At which thickness of a film with (10-10) faces does the surface energy of VAlC2 (P6_3mc) reach 1.88 J/m², to within 0.01 J/m²? We answer this with PBEsol calculations in CP2K 2026.2. Only the settings 5.7, 8.5, 11.4 and 14.2 Å are available for runs.

The first run, at 5.7 Å, gives 1.70 J/m². An extreme setting was used first, and the result was too low. The remaining candidates all lie on one side of it. Next is 11.4 Å, with a result of 1.95 J/m². The runs at 5.7 Å and 11.4 Å bracket the target. A run at 8.5 Å, between the two, gives 1.88 J/m². This result is close enough to 1.88 J/m², so we stop here.

For reference, here are all the runs in the order they were carried out.

| thickness (Å) | surface energy (J/m²) |
|---|---|
| 5.7 | 1.70 |
| 11.4 | 1.95 |
| 8.5 | 1.88 |